The question here is at which biaxial strain in the (0001) plane the mean nearest-neighbour distance of GaInAs2 (R3m) reaches 2.563 Å, within 0.003 Å. We answer it with PET-OMat-S calculations in UPET. The available settings are limited to 0, +1.5, +3 and +4.5 %.

Our first try is at 0 %, which gives 2.540 Å. Our current value is too low, and stretching a crystal usually moves its atoms apart. The search therefore moves to +3 %, which gives 2.568 Å.

The results at 0 % and +3 % enclose the target, so +1.5 % comes next. It yields 2.554 Å. The target of 2.563 Å sits between the results for +1.5 % and +3 %, two neighbouring settings, but neither comes within the tolerance. The search therefore ends with no setting found. The closer result belongs to +3 % at 2.568 Å, and a straight line between the two gives about +2.5 % as the point where the target would be met.

The following table gathers every run described so far, listed in the order they were made.

| strain (%) | mean nearest-neighbour distance (Å) |
|---|---|
| 0 | 2.540 |
| 3 | 2.568 |
| 1.5 | 2.554 |